# Selection of a crystal with a target formation energy from crystals of space group I-4m2 that contain phosphorus

The question addressed here is which of 13 crystals of space group I-4m2 that contain phosphorus has a formation energy of −0.857 eV/atom, within 0.040 eV/atom. The formation energy is calculated with PBEsol in GPAW, one candidate at a time. Values of the volume per atom, known from earlier calculations, are tabulated below for all candidates.

| candidate | volume per atom (Å³) |
|---|---|
| Ti4PC | 15.32 |
| Al3Sb2P | 25.98 |
| In3As2P | 27.11 |
| CaNiCuP2 | 14.42 |
| CaLiNiP2 | 14.58 |
| CaCoNiP2 | 13.78 |
| AlB2AsP2 | 15.00 |
| AlIn2Bi2P | 31.24 |
| AlIn2Sb2P | 29.34 |
| CaMnCoP2 | 14.12 |
| In3P2N | 21.59 |
| Al2InP2N | 17.68 |
| AlIn2AsP2 | 24.38 |

The choice is guided by earlier results for crystals of space group I-4m2 that contain phosphorus, in which those with a larger volume per atom mostly also have a higher formation energy.

A first calculation for CaCoNiP2 yields −0.906 eV/atom. With the value too low, CaLiNiP2 is chosen next for its larger volume per atom of 14.58 Å³. Its result is −0.880 eV/atom. The search is complete, since this crystal meets the target, −0.857 eV/atom.